Finding the biaxial strain in the (0001) plane that gives NaAlO2 (R-3m) the wanted density

For NaAlO2 (R-3m), I'm looking for the biaxial strain in the (0001) plane that gives a density of 3.63 g/cm³ ± 0.01 g/cm³, using PBE in VASP. The runs are limited to the following settings: -2.4, -1.2, 0, +1.2 and +2.4 %.

The first calculation, at +2.4 %, gives 3.35 g/cm³. The value so far is too low. Since stretching a crystal usually lowers its density, the next run goes to 0 %, which gives 3.49 g/cm³. Drawing a straight line through the last two results puts the target near -2.4 %. I ran the nearest setting, -2.4 %, and got 3.63 g/cm³. That meets the target of 3.63 g/cm³ within the tolerance. The search is finished.